Target Fermi velocity for ZrP (rock salt): a scan over pressure

The target is a Fermi velocity of 8.279 ×10⁵ m/s for ZrP (rock salt), with a tolerance of 0.020 ×10⁵ m/s. The setting varied is the pressure. Each run uses LAK in VASP 6.6.1. Calculations could be carried out at 0, 2.5, 5 and 7.5 GPa and at no other settings.

A first calculation at 0 GPa returns 8.144 ×10⁵ m/s. Since the first setting lies at one end of the range, a result that is too low leaves only one side open. The search moves to 5 GPa. This run gives 8.403 ×10⁵ m/s. The last two runs suggest, on a straight line, a setting of about 2.6 GPa. The closest available choice is 2.5 GPa, which gives 8.279 ×10⁵ m/s. This value meets the target of 8.279 ×10⁵ m/s within the tolerance. The search is complete.